Calculations with r2SCAN in VASP were used to establish the strain along [001] under uniaxial stress at which TaVGe4 (Pmc2_1) attained a mean nearest-neighbour distance of 2.596 Å, with a tolerance of 0.001 Å. The grid of settings comprised -1, 0, +1 and +2 % only.

At 0 %, the initial calculation yielded 2.590 Å.

The value obtained so far was too low. Since stretching a crystal usually moves its atoms apart, the next run used +2 %, which gave 2.597 Å.

This agreed with the target of 2.596 Å within the tolerance, and no more runs were needed after two runs.

The setting at which exactly 2.596 Å would be reached, interpolated between the runs, was about +1.71 %.